The question is at which biaxial strain in the (0001) plane the volume per atom of AlGaInN3 (P3m1) reaches 12.21 Å³, within 0.02 Å³. Calculations with PBEsol in Quantum ESPRESSO answer it. The set of accessible settings is limited to -2.4, -1.6, -0.8 and 0 %.

At −1.6 %, the first run gives 12.06 Å³.

The last result was too low. It follows from physics that stretching a crystal usually gives it more volume. The search accordingly proceeds to 0 %. The run gives 12.36 Å³.

Drawing a straight line through the last two runs puts the target at about −0.80 %. The run is made at −0.8 %, as close as possible. It gives 12.21 Å³.

This value is within the tolerance around the target of 12.21 Å³. The search is complete after three runs.

Every run described above appears in the next table. The order matches the order of the calculations.

| strain (%) | volume per atom (Å³) |
|---|---|
| −1.6 | 12.06 |
| 0 | 12.36 |
| −0.8 | 12.21 |